Among 11 crystals that contain selenium we look for a crystal whose onset of strong absorption is 2.636 eV to within 0.090 eV. Each candidate is calculated separately with r2SCAN, using VASP. Earlier calculations give the following values of minimum direct gap for the candidates.

| candidate | structure | minimum direct gap (eV) |
|---|---|---|
| AlCuSe2 | P6_3/mmc | 1.544 |
| CuBSeS | P-4 | 1.841 |
| CuAgHgSiSe4 | I-4 | 0.164 |
| MgCuAgSiSe4 | I-4 | 1.141 |
| Pb3Te2Se | I4/mmm | 0.735 |
| CdCu2GeSe4 | I-42m | 0.154 |
| PbSe2 | Pbcn | 0.482 |
| AlAgSe2 | I-42d | 1.777 |
| Mg3ZnSe4 | P-43m | 2.805 |
| AlGaCu2Se4 | I-4 | 0.989 |
| Li2AlGaSe4 | I-4 | 3.155 |

For crystals that contain selenium, earlier results indicate that a larger minimum direct gap mostly goes with a higher onset of strong absorption. The search uses this relation.

For Pb3Te2Se, chosen first, the result is 1.504 eV.

A candidate with a larger minimum direct gap should bring the value up. The next one is CuBSeS, whose minimum direct gap is 1.841 eV, and it gives 2.961 eV.

The last two points, taken on a straight line, give about 1.594 eV as the minimum direct gap for the target. The nearest remaining crystal is AlCuSe2, at 1.544 eV, and it yields 2.685 eV.

This crystal is the one sought, and the search ends.